Among 12 films with (001) faces, we seek a crystal whose density of states near the Fermi level equals 1.635 states/eV per atom to within 0.050 states/eV per atom. Candidates are calculated one after the other with r2SCAN+SOC, using the unnamed plane-wave code.

Values of the mean nearest-neighbour distance are available for every candidate from prior calculations. They are given in the table.

| candidate | crystal structure | film | mean nearest-neighbour distance (Å) |
|---|---|---|---|
| HfTa2C3(001) | I4/mmm | 20.2 Å | 2.2007 |
| HfC(001) | rock salt | 13.9 Å | 2.2728 |
| YTa(001) | – | 10 Å, Ta at the surface | 3.1266 |
| LaY(001) | – | 10 Å, La at the surface | 3.5168 |
| Hf2TiCN2(001) | I4/mmm | 13.7 Å | 2.1822 |
| Nb2W(001) | I4/mmm | 9.7 Å | 2.7468 |
| Ta4NbC4(001) | I4/m | 4.4 Å | 2.1483 |
| InTe(001) | rock salt | 18.9 Å | 3.0814 |
| HfTi4N4(001) | I4/m | 6.3 Å | 2.0566 |
| Nb(001) | bcc | 4.9 Å | 2.7366 |
| ZrN(001) | rock salt | 4.6 Å | 2.2178 |
| ThB12(001) | Fm-3m | 11.3 Å | 1.7849 |

For films with (001) faces, previous calculations indicate that the density of states near the Fermi level is mostly higher where the mean nearest-neighbour distance is larger. The candidates are selected on this basis.

The search begins with Hf2TiCN2(001). Its density of states near the Fermi level is 0.276 states/eV per atom. Since the value is too low, the search moves to a larger mean nearest-neighbour distance and takes LaY(001) (3.5168 Å), which yields 1.713 states/eV per atom. This is too high, so a crystal with a smaller mean nearest-neighbour distance is taken next: YTa(001), with a mean nearest-neighbour distance of 3.1266 Å. It gives 1.045 states/eV per atom. No match was found. The mean nearest-neighbour distance of the wanted crystal should fall between 3.1266 Å and 3.5168 Å, judging by the results so far and the guiding rule, and no candidate left untried lies in that interval. Among the crystals computed in three runs, LaY(001) came closest, with 1.713 states/eV per atom.